Calculations with PBE+D3(BJ) in CP2K are used to find the thickness of a hydrogen-capped film with (110) faces at which the electron affinity of Ge (diamond) comes to 3.89 eV, within 0.04 eV. For this question the available settings are 4, 8, 12.1 and 16.1 Å. No other values can be computed.

The search starts at 8 Å, with a result of 3.56 eV.

This is too low. With only one run, the direction is not yet known, so a second run is made at 16.1 Å. It gives 3.87 eV.

The target, 3.89 eV, is reached within the tolerance, so the search ends.